Which of 11 crystals of space group Pmma has a Young's modulus of 53 GPa, within 7 GPa? The Young's modulus is calculated for one candidate at a time. The calculations use PET-MAD-S 1.6 in UPET 0.3.1.

Earlier calculations give the mean nearest-neighbour distance of each candidate. The table lists them.

| candidate | mean nearest-neighbour distance (Å) |
|---|---|
| IrMoO5 | 1.885 |
| TiNbSi4 | 2.496 |
| TaNbPd2 | 2.706 |
| NbWAsC | 2.266 |
| SrCd4Ir | 2.810 |
| GeSn | 2.605 |
| CuPdSn2 | 2.692 |
| HfTiGe2 | 2.681 |
| HfWO5 | 1.915 |
| Pt2SiGe | 2.469 |
| NbWPC | 2.242 |

The choice is guided by earlier results. In crystals of space group Pmma, the mean nearest-neighbour distance and the Young's modulus mostly move in opposite directions. A larger mean nearest-neighbour distance points to a lower Young's modulus.

GeSn is calculated first. The result is 64 GPa. The value is too high. The next crystal, HfTiGe2, has a larger mean nearest-neighbour distance: 2.681 Å. It gives 99 GPa. Against the rule of thumb, HfTiGe2 moved the result away from the target. The mean nearest-neighbour distance is not the only factor. The search continues. Being above the target, this result points to a crystal with a larger mean nearest-neighbour distance. SrCd4Ir, whose mean nearest-neighbour distance is 2.810 Å, gives 51 GPa. This is the crystal we were looking for.